### Adjusting share of Sb replaced by P to reach a target lattice parameter a in GaIn3Sb4 (Amm2)

This search looks for the share of Sb replaced by P that brings the lattice parameter a of GaIn3Sb4 (Amm2) to 4.242 Å within 0.020 Å. All runs use MACE-MPA-0 in MACE. Runs are possible only at the following settings: 0, 25, 50, 75 and 100 %.

The search begins at 100 %, which gives 4.146 Å. Too low at the extreme setting means the remaining settings are all on one side. The next run uses 50 % and returns 4.335 Å. Next, 75 % is chosen as the setting nearest to 75 %, where a straight line through the last two runs meets the target. It gives 4.253 Å. This lies within the tolerance, so the search ends here.